For Si (I4_1/amd), the strain along [110] under uniaxial stress that gives a Fermi velocity of 12.67 ×10⁵ m/s, within 0.01 ×10⁵ m/s, is sought here with PBE in CP2K. The accessible settings are limited to -2.4, -1.2, 0, +1.2 and +2.4 %, and no intermediate values can be run.

The search starts at -2.4 %, which gives 12.55 ×10⁵ m/s.

With the first run at the end of the available range and its result too low, all remaining candidates lie on one side. 0 % is tried next and gives 12.62 ×10⁵ m/s.

From a linear estimate through the last two runs, the target lies near +1.7 %. The run at +1.2 %, the closest available, gives 12.67 ×10⁵ m/s.

The search is complete, since this value is within the tolerance.